### Finding a target maximum zone-centre phonon frequency without LO shift among crystals of space group I-4m2

The question is which of 12 crystals of space group I-4m2 comes within 10.0 cm⁻¹ of a maximum zone-centre phonon frequency without LO shift of 395.5 cm⁻¹. Calculations with PBEsol in VASP check one candidate at a time.

The bulk modulus of each candidate is known from earlier calculations and appears below.

| candidate | bulk modulus (GPa) |
|---|---|
| MgHg2S3 | 59 |
| ScAl2N3 | 179 |
| Mg2Zn2CdTe5 | 42 |
| Al2BSbAs2 | 76 |
| KMnAgS2 | 34 |
| Al3Sb2P | 62 |
| Al3As2P | 77 |
| GaIn2Sb2P | 52 |
| Al2InSbP2 | 67 |
| TiPtRuSi2 | 201 |
| Al2InSbAs2 | 60 |
| CdHg4Te5 | 41 |

The choice follows a trend seen in earlier results for crystals of space group I-4m2. Those with a higher bulk modulus mostly have a higher maximum zone-centre phonon frequency without LO shift.

The first calculation treats Mg2Zn2CdTe5 and yields 293.7 cm⁻¹. The result stays under the target. The next candidate, Al2BSbAs2, has a higher bulk modulus (76 GPa) and gives 559.5 cm⁻¹. By a straight line through the last two results, the target lies near a bulk modulus of 55 GPa. Closest among those left is GaIn2Sb2P with 52 GPa, and it gives 284.6 cm⁻¹. A linear estimate points to a bulk modulus of roughly 62 GPa. The closest remaining candidate is Al3Sb2P, with 62 GPa. It yields 379.7 cm⁻¹. The value is too low. Next comes Al2InSbP2, with a higher bulk modulus of 67 GPa, and it gives 394.7 cm⁻¹. With 394.7 cm⁻¹, Al2InSbP2 lies close enough to 395.5 cm⁻¹. The search ends after five runs.